For InBSbP (R3m), we searched for the biaxial strain in the (0001) plane that brings the volume per atom to 21.0 Å³, allowing a deviation of 0.1 Å³, using PBEsol as implemented in ABINIT. Runs are available at -1.5, 0, +1.5 and +3 % and at no other settings.

At 0 %, the starting point, the result is 21.5 Å³.

The value so far is too high. Since stretching a crystal usually gives it more volume, the next run moved to -1.5 %, which gave 21.0 Å³.

The result falls within the tolerance, so this setting is the one we keep.